The task is to find the biaxial strain in the (0001) plane at which LiNbO3 (R-3) has a mean nearest-neighbour distance of 1.9853 Å, to within 0.0020 Å. The answer is sought through PET-OMat-S calculations in UPET. Results can be obtained at -2.4, -1.2, 0, +1.2 and +2.4 % and at no other setting.

At 0 %, the starting point, the result is 1.9620 Å.

The search has so far produced a value that is too low. Because stretching a crystal usually moves its atoms apart, it proceeds to +2.4 %, where the result is 1.9847 Å. That result lies within the tolerance, and the search is complete.